## Tuning the Young's modulus of C (P6_3/mmc) through the pressure

I looked for the pressure at which C (P6_3/mmc) has a Young's modulus of 330.73 GPa, within 4.00 GPa. The runs used rev-vdW-DF2 in Quantum ESPRESSO. We can only run it at 0, 2, 4 and 8 GPa.

First I tried 2 GPa. The result was 308.90 GPa.

The value was too low. With one point I didn't know the direction, so I tried 4 GPa. That gave 328.60 GPa.

This lies within the tolerance of the target. The search took two runs.